I searched for the share of Pt replaced by Rh that gave Pt (fcc) a shear modulus of 64.98 GPa within 9.00 GPa, calculating each setting with PET-OMAD-S in UPET 0.3.1. The calculations could only be run at 0, 25, 50, 75 and 100 %.

The starting point was 100 %, and the run there gave 177.85 GPa. The result from the first run, made at an end setting, was too high. Because no setting existed past that end, the search could only continue in one direction, and 50 % gave 127.10 GPa. The step was in the right direction but too small. Going further to 0 % gave 39.67 GPa. Drawing a straight line through the last two results put the target at roughly 14 %, so I ran the closest available setting, 25 %. It gave 85.06 GPa. The search ended without a match. 64.98 GPa lay between the results for the neighbouring settings 0 % and 25 %, yet both missed it by more than the tolerance. I reported 25 %, which gave 85.06 GPa, as the closest. Linear interpolation between the two put the target at roughly 14 %.

For reference, these were all the runs, in the order they were done:

| share replaced (%) | shear modulus (GPa) |
|---|---|
| 100 | 177.85 |
| 50 | 127.10 |
| 0 | 39.67 |
| 25 | 85.06 |